**Elastic constant C12 across crystals of space group P3m1 that contain antimony: a search for a target value**

We search among 8 crystals of space group P3m1 that contain antimony for one with an elastic constant C12 of 33 GPa within 1 GPa, computing one candidate at a time with r2SCAN in VASP 6.6.1. Earlier calculations give the volume per atom for every candidate, as the following table shows.

| candidate | volume per atom (Å³) |
|---|---|
| AlInSbP | 27.495 |
| AlIn3Sb3N | 28.525 |
| Al3SbP2 | 23.250 |
| Al2GaSb3 | 29.342 |
| InBSbN | 17.397 |
| Al2InSb3 | 31.345 |
| GaIn2SbP2 | 26.718 |
| In6SbAs5 | 29.613 |

Among crystals of space group P3m1 that contain antimony, a larger volume per atom has mostly gone together with a lower elastic constant C12 in earlier results, and the search makes use of this. Candidate one is Al3SbP2, which yields 45 GPa. Too high. Next comes AlInSbP, with a larger volume per atom of 27.495 Å³. We obtain 42 GPa. Since the result is too high, we go to a larger volume per atom: Al2InSb3, at 31.345 Å³, gives 33 GPa. This crystal is the one the search looks for, and the search ends after three runs.